Here the task is to find the biaxial strain in the (010) plane that brings the mean nearest-neighbour distance of Pt8Si7Ge (Pm) to 2.436 Å, with a tolerance of 0.001 Å. The runs are done with PET-OMat-S in UPET. My calculations are limited to the following settings: -2.25, -1.5, -0.75 and 0 %.

I begin at -2.25 %, which gives 2.424 Å.

So far the result is too low, and I know that stretching a crystal usually moves its atoms apart. That points me to -1.5 %. It gives 2.428 Å.

Drawing a straight line through the last two results, I expect the target near 0.00 %. I take the closest available setting, 0 %, and get 2.436 Å.

The result lies within the tolerance of the target, so I am done after three runs.